The target is a mean nearest-neighbour distance of 2.983 Å for La11In9Ni4 (Cmmm), with a tolerance of 0.001 Å. We vary the shear strain between [001] and [010] and compute each setting with PBEsol in the unnamed code. We restrict the calculations to the settings 0, +1.12, +2.25 and +3.38 %, since the setup admits no others.

At 0 %, the first calculation yields 2.988 Å. The first run uses the outermost setting and returns a value that is too high, so every remaining candidate lies on one side of it. The next run uses +2.25 % and gives 2.979 Å. A straight line through the two latest runs points to about +1.2 %. The closest available setting, +1.12 %, returns 2.983 Å. That meets the tolerance, so no further run is needed.